For Mg2ZnO3 (I4/mmm), we seek the strain along [100] under uniaxial stress at which the density comes to 4.747 g/cm³ within 0.004 g/cm³, using PBEsol calculations in VASP 6.6.1. Calculations are available only at -1.6, -0.8, 0, +0.8 and +1.6 %, so the answer must be chosen from these settings.

At +1.6 %, the starting point, the result is 4.687 g/cm³. It is known that stretching a crystal usually lowers its density. The present value is too low, so the search moves to +0.8 % and obtains 4.707 g/cm³. From a linear estimate based on the last two runs, the target should lie near -0.80 %. The run at -0.8 %, the nearest available setting, gives 4.748 g/cm³. The result is within the tolerance, which ends the search after three runs.